# Which of the bismuth-doped crystals meets a change in volume per atom target

The search covers 13 bismuth-doped crystals. Sought: a change in volume per atom of 2.1 % within 0.2 %, calculated with PBE in GPAW 26.7.0, one candidate per run. Candidates and their distance to the site's neighbours from prior calculations:

| candidate | crystal structure | defect | mean distance to neighbours (Å) |
|---|---|---|---|
| SiGeSn2O8 | Cmmm | Bi-doped, cell of 24 atoms | 2.1782 |
| SnPbTeS | R3m | Bi-doped, cell of 28 atoms | 3.1718 |
| Si2Ge3Sn | I-4m2 | Bi-doped, cell of 30 atoms | 2.7452 |
| GeSnO4 | Cmmm | Bi-doped, cell of 24 atoms | 2.1833 |
| GeSn | P3m1 | Bi-doped, cell of 24 atoms | 2.8490 |
| GeO2 | P4_12_12 | Bi-doped, cell of 24 atoms | 2.1267 |
| ZnHgTeS | R3m | Bi-doped, cell of 28 atoms | 2.7267 |
| Si3Ge5Sn2 | R3m | Bi-doped, cell of 30 atoms | 2.7439 |
| SiGe3 | R3m | Bi-doped, cell of 28 atoms | 2.7415 |
| HfGeO4 | P6_3mc | Bi-doped, cell of 36 atoms | 2.0903 |
| MgZnO2 | P4/mmm | Bi-doped, +3% biaxial strain in the (001) plane, cell of 32 atoms | 2.3364 |
| Ga3SbAs2 | P3m1 | Bi-doped, cell of 36 atoms | 2.7073 |
| SnPb2TeS2 | P3m1 | Bi-doped, cell of 24 atoms | 3.1593 |

For bismuth-doped crystals, distance to the site's neighbours and change in volume per atom have mostly moved in opposite directions in earlier results: a larger distance to the site's neighbours, a smaller change in volume per atom. Candidates are picked accordingly.

For Bi-doped GeO2, calculated first, the result is 8.0 %.

Since the value is above the target, Bi-doped GeSn follows, with its larger distance to the site's neighbours of 2.8490 Å. It gives 3.1 %.

The result is too high. The next candidate is Bi-doped SnPb2TeS2, with a larger distance to the site's neighbours of 3.1593 Å. It gives 2.2 %.

The target was 2.1 %, and this crystal meets it. Search stopped after three runs.